Task: find which of 9 crystals that contain titanium has a formation energy of -1.1546 eV/atom, within 0.0400 eV/atom. The formation energy is calculated for one candidate at a time with PET-OMat-S in UPET.

The mean nearest-neighbour distance of each candidate is known from earlier calculations and is listed below.

```
candidate   structure  mean nearest-neighbour distance (Å)
Ti2AlCo           R3m                                 2.59
Ti3Pd5         P4/mmm                                 2.68
Ti3Cu      Cu3Au type                                 2.81
Ti2RuC2N        P-3m1                                 2.14
TiAl4Mo          Amm2                                 2.68
LiTi2S4        spinel                                 2.37
TiV2WN4          Pmm2                                 2.11
Ti3CN             R-3                                 2.10
TiWSN           P-6m2                                 2.23
```

Among crystals that contain titanium, a larger mean nearest-neighbour distance has mostly gone with a higher formation energy in earlier results, and the search uses this to choose the next candidate. The first candidate is TiAl4Mo. Its formation energy comes out as -0.2992 eV/atom. This is too high, so a crystal with a smaller mean nearest-neighbour distance is next: TiWSN, with 2.23 Å. It gives -0.7692 eV/atom. Since the result is above target, TiV2WN4 is chosen for its smaller mean nearest-neighbour distance of 2.11 Å. It gives -1.1554 eV/atom. The search ends with TiV2WN4, which gives -1.1554 eV/atom. Three runs were needed.